Search among 15 nitrogen-doped crystals that contain oxygen for a maximum gap near the Fermi level of 2.07 eV within 0.10 eV, calculating one candidate at a time with r2SCAN in the unnamed code. The table gives the change in volume per atom of each candidate, taken from earlier calculations.

<table>
<tr><th>candidate</th><th>crystal structure</th><th>defect</th><th>change in volume (%)</th></tr>
<tr><td>SiGeO4</td><td>C222_1</td><td>N-doped, cell of 24 atoms</td><td>0.809</td></tr>
<tr><td>Li2GeO3</td><td>Cmc2_1</td><td>N-doped, cell of 36 atoms</td><td>0.912</td></tr>
<tr><td>Ga2O3</td><td>C2/m</td><td>N-doped, cell of 30 atoms</td><td>0.820</td></tr>
<tr><td>TiNiO3</td><td>R-3</td><td>N-doped, cell of 40 atoms</td><td>−0.328</td></tr>
<tr><td>Cu2O</td><td>Pn-3m</td><td>N-doped, cell of 24 atoms</td><td>−0.463</td></tr>
<tr><td>Al4SnO8</td><td>C2/m</td><td>N-doped, cell of 39 atoms</td><td>0.702</td></tr>
<tr><td>MnIn2O4</td><td>spinel</td><td>N-doped, cell of 28 atoms</td><td>−0.755</td></tr>
<tr><td>ThO2</td><td>fluorite</td><td>N-doped, cell of 24 atoms</td><td>0.478</td></tr>
<tr><td>HfO2</td><td>Pbca</td><td>N-doped, cell of 48 atoms</td><td>0.322</td></tr>
<tr><td>SiO2</td><td>P3_221</td><td>N-doped, cell of 27 atoms</td><td>0.834</td></tr>
<tr><td>K6Si2O7</td><td>P2_1/c</td><td>N-doped, cell of 30 atoms</td><td>1.040</td></tr>
<tr><td>Y2TaNbO8</td><td>C2</td><td>N-doped, cell of 24 atoms</td><td>0.679</td></tr>
<tr><td>Ca2PtO4</td><td>Pbam</td><td>N-doped, cell of 28 atoms</td><td>0.238</td></tr>
<tr><td>BaSrCa2Sb2O</td><td>I4mm</td><td>N-doped, cell of 35 atoms</td><td>0.317</td></tr>
<tr><td>KNbO3</td><td>Amm2</td><td>N-doped, cell of 40 atoms</td><td>0.622</td></tr>
</table>

For nitrogen-doped crystals that contain oxygen, earlier results link a larger change in volume per atom mostly to a larger maximum gap near the Fermi level, which guides the next choice. N-doped MnIn2O4 first: 0.34 eV. The value lies below the target, and a candidate with a larger change in volume per atom is taken: N-doped Ca2PtO4 (0.238 %), which gives 0.88 eV. The result is too low, so N-doped Ga2O3 follows, its change in volume per atom larger at 0.820 %. Result 2.13 eV. That meets the target. The search ends with this crystal after three runs.